The volume per atom of Os (hcp) was to be brought to 15.65 Å³, within 0.10 Å³, by choice of the isotropic strain. The runs used PBE in the unnamed code. Runs were possible only at the following settings: -3, -2.5, -2, -1.5, -1, -0.5, 0, +0.5, +1, +1.5, +2 and +3 %.

The first run, at 0 %, gave 14.28 Å³. The next setting, +0.5 %, was chosen on the side indicated by the fact that a stretched lattice has more volume per atom, as the value so far was too low. It gave 14.50 Å³. The last two runs, joined by a straight line, met the target near +3.11 %. The next run used +3 %, as near as was available, and gave 15.61 Å³. That met the target of 15.65 Å³ within the tolerance, so the search stopped.